### Choosing among crystals of space group Cm by shear modulus

Which crystal has a shear modulus of 102.00 GPa, within 2.00 GPa? There are 9 crystals of space group Cm to choose from. We calculate the shear modulus for one at a time, with PET-MAD-S 1.6 in UPET. The table lists the volume per atom for each candidate. These values come from earlier calculations.

```
candidate    volume per atom (Å³)
NbMoAs4                     17.79
Al3Ga3As2P4                 21.19
Ge9C                        20.28
GaIn3Sb4                    33.42
Ga5InSb6                    29.92
Zn3Hg2PbSe6                 26.77
AlIn2B3As6                  19.44
Al5SbAs3P                   23.61
Y3Sc2GaN6                   12.79
```

What do earlier results tell us? For crystals of space group Cm, the shear modulus is mostly lower when the volume per atom is larger. We pick candidates with this in mind. Start with Ge9C. Its shear modulus is 49.36 GPa. The value is below the target. The next candidate should have a smaller volume per atom. We take Y3Sc2GaN6, whose volume per atom is 12.79 Å³. The result is 101.23 GPa. This matches the target of 102.00 GPa, so this crystal is the answer.